Task: among 12 crystals of space group Fmmm, find one whose band gap is 2.817 eV, within 0.200 eV. Candidates are computed one after another. We use HSE06@PBE in GPAW. Before these calculations, the structures had been relaxed with PBE. The following table shows the mean atomic mass for each candidate. These values are known in advance.

| candidate | mean atomic mass (u) |
|---|---|
| CsAlTeSe | 91.62 |
| Cs3Rb3Br2O2 | 84.69 |
| SiGeO4 | 27.45 |
| ZrSiO4 | 30.55 |
| Cs3Na3Br2O2 | 65.95 |
| CsInTeSe | 113.58 |
| Cs3K3Br2O2 | 70.78 |
| Ba2Hf2S3O3 | 77.58 |
| CsSnPbBr5 | 107.29 |
| CsSnPbF5 | 69.23 |
| CsGeI2Br | 107.85 |
| SnSiO4 | 35.13 |

Among crystals of space group Fmmm, a higher mean atomic mass mostly goes with a smaller band gap. Earlier results show this. We use it to pick the next candidate.

The first candidate is ZrSiO4. Its band gap comes out as 5.914 eV. The value is too high. We choose CsAlTeSe, whose mean atomic mass is higher, at 91.62 u. It returns 2.902 eV. This crystal is the one we were looking for. The search ends.